# Searching crystals that contain tin for a wanted band gap

We looked for a crystal with a band gap of 0.8 eV, give or take 0.2 eV, among 10 crystals that contain tin. Candidates were calculated one by one with HSE06 in VASP. The structures used here come from an earlier relaxation with PBEsol. The table below gives the known mean atomic mass of each candidate.

```
candidate          mean atomic mass (u)
Si2SnO6 (C222)                     30.1
HgSnTeSe (Pm)                     131.5
LiInSn2O6 (Pmm2)                   45.5
SnSiO4 (I-4m2)                     35.1
SiSnS (P4/nmm)                     59.6
Si4Ge5Sn (I-4m2)                   59.4
Hg6Sn2TeSe7 (Pm)                  132.6
Ge2Sn2TeSeS2 (Pm)                  81.7
SnTe2 (Fd-3m)                     124.6
Li2SnO3 (Cmc2_1)                   30.1
```

In earlier results for crystals that contain tin, the ones with a higher mean atomic mass have mostly had a smaller band gap. We use this to pick the next candidate.

1. The first candidate is LiInSn2O6, with a band gap of 2.4 eV.
2. That is too high, so next comes a crystal with a higher mean atomic mass: SiSnS, at 59.6 u. It gives 0.0 eV.
3. Going by a linear estimate through the last two results, the target needs a mean atomic mass of about 54.9 u. Next is Si4Ge5Sn, closest at 59.4 u, which gives 0.8 eV.

With 0.8 eV, Si4Ge5Sn reaches the target. It took three runs.